Looking through crystals that contain sulfur for a wanted elastic constant C33

Which of 8 crystals that contain sulfur has an elastic constant C33 of 48.79 GPa, within 3.00 GPa? The elastic constant C33 is calculated with PBE+D4 in CP2K 2026.2, one candidate at a time.

Formation energy for each candidate, from earlier calculations:

```
candidate   structure  formation energy (eV/atom)
Al4TeSe2S        P3m1                      -0.616
Li4SeS           R-3m                      -1.327
In4TeSe2S        P3m1                      -0.458
La2Se2S         P-6m2                      -1.793
Zn3HgSe2S2       P3m1                      -0.630
In2SeS          P-6m2                      -0.563
Al2SeS          P-6m2                      -0.815
ZnHgS2          P-4m2                      -0.573
```

Past results for crystals that contain sulfur: where the formation energy is higher, the elastic constant C33 is mostly lower. Choosing candidates on that basis.

Run 1: In2SeS, with an elastic constant C33 of 41.49 GPa. Result below target. Next candidate Zn3HgSe2S2, whose formation energy of -0.630 eV/atom is lower. It gives 116.80 GPa. That is above the target. Moved to a higher formation energy with ZnHgS2, at -0.573 eV/atom. Result: 85.82 GPa. Search closed without a match. Going by the results so far and the rule used to guide the search, the crystal sought should have a formation energy between -0.573 eV/atom and -0.563 eV/atom, but none of the untried candidates falls in that range. Closest result: In2SeS, at 41.49 GPa.